The aim is to find the share of Ta replaced by Zr at which the volume per atom of TaC (rock salt) reaches 12.08 Å³, within 0.10 Å³. This is determined with MACE-MPA-0 calculations in MACE. Runs are available at 0, 25, 50, 75 and 100 % and at no intermediate or further settings.

A first run at 25 % results in 11.58 Å³.

The first value is under the target. To find which way to go, 0 % is tried next, which gives 11.16 Å³.

A linear estimate from the last two results gives about 55 %. The closest setting that can be used is 50 %, and it gives 12.05 Å³.

This meets the target within the tolerance. The search stops here, with three runs made in total.